11 crystals of three elements. Looking for a bulk modulus of 85 GPa (within 6 GPa). One calculation per candidate, PET-OMAD-S in UPET. Below is the volume per atom for every candidate, taken from earlier calculations.

| candidate | volume per atom (Å³) |
|---|---|
| TaNbRh6 (P4/mmm) | 14.2 |
| MgNiSb (half-Heusler) | 18.1 |
| ZnGa2S4 (I-4) | 20.4 |
| Si5PbN8 (Pm) | 11.4 |
| ScAlN2 (R3m) | 12.3 |
| Na2Mg3Te4 (P-43m) | 33.4 |
| Ta2WSi6 (C222) | 14.0 |
| Lu2ZrB6 (R-3m) | 10.4 |
| Si5GeSn2 (Cmm2) | 23.5 |
| PdPtSn8 (C222) | 23.4 |
| Y2GaN3 (P-3m1) | 12.6 |

Among crystals of three elements, earlier results link a larger volume per atom to a lower bulk modulus in most cases. The choice follows this. Started with Si5GeSn2. Got 69 GPa. Under target, so smaller volume per atom next. Candidate PdPtSn8, volume per atom 23.4 Å³. Result: 65 GPa. PdPtSn8 does not follow the rule. Other factors besides volume per atom matter. Going on. Under target, so smaller volume per atom next. Candidate ZnGa2S4, volume per atom 20.4 Å³. Result: 46 GPa. ZnGa2S4 moved away from the target, against the rule of thumb. So volume per atom is not all that counts. Search continues. Under target, so smaller volume per atom next. Candidate MgNiSb, volume per atom 18.1 Å³. Result: 88 GPa. So this crystal meets the target of 85 GPa. Search finished after four runs.